Runs with HSE06 in the unnamed plane-wave code are used to locate the pressure at which the density of Cu3AsSe3S (R3m) equals 5.454 g/cm³, within 0.010 g/cm³. Settings that can be run are limited to 0, 1, 2 and 4 GPa.

Run 1, at 2 GPa, gives 5.497 g/cm³.

So far the value is too high. The next run uses 1 GPa, chosen because pressure raises the density. It gives 5.423 g/cm³.

Search ended without a match. The results for 1 GPa and 2 GPa, which are neighbouring settings, lie on either side of 5.454 g/cm³, both outside tolerance. 1 GPa is closest at 5.423 g/cm³. Interpolated setting for the target: about 1.4 GPa.